## Sifting through crystals that contain titanium in pursuit of a given volume per atom

Here the search runs over 10 crystals that contain titanium: the aim is a volume per atom of 18.50 Å³, within 0.50 Å³, and each candidate is calculated on its own with r2SCAN in the unnamed plane-wave code.

The table below gives the mean atomic mass, already known, for each of the candidates.

```
candidate    structure  mean atomic mass (u)
Ti3Al            Fm-3m                  42.6
Ti3Pt            Pm-3n                  84.7
TiH3            I4/mmm                  12.7
TiH        zinc blende                  24.4
Ti3Si         P6_3/mmc                  42.9
TiSeS             P3m1                  53.0
TiO              P-62m                  31.9
Ti5Si              R32                  44.6
TiO2            P2_1/c                  26.6
TiTe2         P4_2/nmc                 101.0
```

The choice is guided by what earlier results show for crystals that contain titanium: those with a higher mean atomic mass mostly also have a larger volume per atom.

The first candidate is TiO, with a volume per atom of 10.59 Å³. That is too low, so the next candidate should have a higher mean atomic mass: TiSeS, with 53.0 u. It gives 21.71 Å³. From the last two results, the linear estimate is a mean atomic mass of about 46.9 u. Ti5Si comes nearest among those not yet tried, with 44.6 u, and gives 16.17 Å³. So the search stops short. Taken together with the rule that has guided it, the results so far place the wanted mean atomic mass between 44.6 u and 53.0 u, and not one of the candidates left to try lies there. Of everything calculated, Ti5Si came nearest, with 16.17 Å³.